Which of 12 crystals that contain sulfur has a volume per atom of 28.0 Å³, within 0.6 Å³? To answer this, the volume per atom was calculated for one candidate at a time with PBE in Quantum ESPRESSO. For each candidate, the known mean atomic mass is given in the following table.

| candidate | structure | mean atomic mass (u) |
|---|---|---|
| Li4SeS | P4/mmm | 23.13 |
| AgBiS | Pnma | 116.30 |
| Zn2Cd2SeS3 | P3m1 | 66.34 |
| TiSO | Cmmm | 31.98 |
| InAgSO | P3m1 | 67.69 |
| ZrHfNb2S8 | P2/m | 59.33 |
| ScMn2CuS4 | P4/mmm | 43.33 |
| Rb4SeS | P4/mmm | 75.48 |
| K2Sr8Si3S5 | Fmm2 | 56.87 |
| Pb6Te3Se2S | C2/m | 151.33 |
| NaCu4S3O | P3m1 | 43.26 |
| Ba2TaBiS6 | Fm-3m | 85.70 |

Earlier results for crystals that contain sulfur show that those with a higher mean atomic mass mostly have a larger volume per atom. This trend guided the choice of candidates. The first candidate is NaCu4S3O, with a calculated volume per atom of 16.1 Å³. Since the value is below the target, the next choice is Ba2TaBiS6, whose mean atomic mass is higher at 85.70 u. The result is 27.0 Å³. Below target. Next is AgBiS, chosen for its higher mean atomic mass (116.30 u), with the result 29.3 Å³. At the end of the search, no candidate matched. The results so far, combined with the rule that guided the selection, narrow the expected mean atomic mass to values between 85.70 u and 116.30 u. No candidate left untried falls within these bounds. The closest result, 27.0 Å³, was obtained for Ba2TaBiS6 over three runs in total.